Using VASP 6.6.1 and PBE+D3(BJ), we sought the strain along [1-100] under uniaxial stress at which the volume per atom of ZrHfSe2S2 (P-3m1) comes to 23.421 Å³, with a tolerance of 0.020 Å³. Runs are available only at 0, +1, +2 and +3 %.

The run at 0 % comes first and gives 22.974 Å³. Because stretching a crystal usually gives it more volume, a result that is too low points to +1 %. That run gives 23.122 Å³.

From a straight line through the last two runs, the estimate is +3.0 %. The run at +3 %, nearest to it, gives 23.418 Å³. The target, 23.421 Å³, is met within tolerance, and the search ends.